Runs with PBE in VASP are used to find the biaxial strain in the (100) plane at which Li4Cu2GeSb (P-4m2) reaches a density of 4.708 g/cm³. A deviation of up to 0.010 g/cm³ is accepted. Calculations are available only at 0, +1.2, +2.4 and +3.6 %.

At 0 %, the first run gives 4.982 g/cm³. A result that is too high calls for a change of setting. The change is chosen because stretching a crystal usually lowers its density. +2.4 % is taken next. It yields 4.793 g/cm³. The last two runs define a straight line. It meets the target at about +3.5 %. The next run is at +3.6 %, the nearest available setting, and gives 4.703 g/cm³. The tolerance is met. The search took three runs in total.